Finding the biaxial strain in the (001) plane that gives Cr2CuS4 (I4_1/amd) the in-plane stress we want

Which biaxial strain in the (001) plane gives Cr2CuS4 (I4_1/amd) an in-plane stress of -3.489 GPa, to within 0.300 GPa? We find out by calculating with PBEsol in VASP. We can only run calculations at -2, -1, +1 and +2 %, so those are the settings we have to work with.

Running first at +1 %, we get 1.510 GPa. Right now we are too high. Here the physics helps: more stretching needs more tensile stress. That points us to -1 %, which gives -1.630 GPa. We take a linear estimate through the last two runs: about -2.2 %. The nearest available setting, -2 %, gives -3.304 GPa. That is within the tolerance, so we stop here after three runs.